For NbMoN2 (P3m1), the aim is to find the pressure at which the lattice parameter c becomes 6.035 Å, within 0.003 Å. This was done with PET-MAD-S 1.6, using UPET. I should say that runs are possible at 0, 4, 8 and 12 GPa and at nothing in between.

At 0 GPa, the first calculation gave 6.054 Å. The value so far is too high. Since pressure usually shortens the lattice parameters, the next setting belongs on the side that corrects this, so I tried 8 GPa, which gives 6.027 Å.

A straight line through the last two runs reaches the target at about 5.6 GPa. The nearest setting available is 4 GPa, which gave 6.040 Å. The two neighbouring settings 4 GPa and 8 GPa give results on either side of 6.035 Å, and neither is within the tolerance. The better of them is 4 GPa, with 6.040 Å. A straight line between the two results meets the target at about 5.5 GPa, which falls between the available settings.